Locating a given substitution energy among cadmium-doped crystals

The aim was to find which of 16 cadmium-doped crystals had a substitution energy of 1.055 eV, within 0.200 eV. The substitution energy was calculated with LDA in VASP for one candidate at a time.

For each candidate, the change in volume per atom obtained in earlier calculations is listed in the table that follows.

| candidate | crystal structure | defect | change in volume (%) |
|---|---|---|---|
| Li | hcp | Cd-doped, cell of 48 atoms | -1.5 |
| Al2SbAs | R3m | Cd-doped, cell of 28 atoms | 0.6 |
| GaInAs2 | P3m1 | Cd-doped, cell of 32 atoms | -0.6 |
| Al2AsP | P3m1 | Cd-doped, cell of 36 atoms | 0.8 |
| TiAlRu2 | Heusler | Cd-doped, cell of 32 atoms | 1.2 |
| LiAlO2 | R-3m | Cd-doped, cell of 64 atoms | 5.0 |
| Sc2VN3 | P-3m1 | Cd-doped, cell of 24 atoms | 4.1 |
| ScIn3O6 | R3 | Cd-doped, cell of 40 atoms | 0.4 |
| Al4AsP3 | Amm2 | Cd-doped, −1.2% biaxial strain in the (001) plane, cell of 32 atoms | 1.1 |
| BaMg14Ga | Amm2 | Cd-doped, cell of 32 atoms | -0.6 |
| InAlSb2 | R3m | Cd-doped, cell of 28 atoms | 0.6 |
| AlIn3O6 | R3 | Cd-doped, cell of 40 atoms | 0.6 |
| GaIn3N4 | Pm | Cd-doped, cell of 32 atoms | 2.0 |
| In5BN6 | P31m | Cd-doped, cell of 36 atoms | 0.1 |
| AlRh3 | P6_3/mmc | Cd-doped, cell of 24 atoms | 1.5 |
| GaIn5P6 | Pm | Cd-doped, cell of 24 atoms | -0.3 |

For cadmium-doped crystals, previous results indicated that the change in volume per atom and the substitution energy mostly rose together, those with a larger change in volume per atom having a higher substitution energy. This informed the selection. The first candidate was Cd-doped Al4AsP3, whose substitution energy came out as 1.878 eV. The value lay above the target, so the search moved to a smaller change in volume per atom. For Cd-doped ScIn3O6, with 0.4 %, the calculation gave 3.181 eV. The result for Cd-doped ScIn3O6 moved away from the target, contrary to the rule of thumb, which showed that the change in volume per atom was not the only factor. Being too high, the result led to the choice of Cd-doped Li, a crystal with a smaller change in volume per atom of -1.5 %, which yielded -0.814 eV. As the value fell short of the target, the next candidate was Cd-doped In5BN6, whose change in volume per atom was larger at 0.1 %. The result was 1.860 eV. A linear estimate based on the last two results gave a change in volume per atom of about -0.4 %. The candidate Cd-doped GaIn5P6, with -0.3 %, was closest and resulted in 0.952 eV. This crystal satisfied the requirement of 1.055 eV, and the search closed after five runs.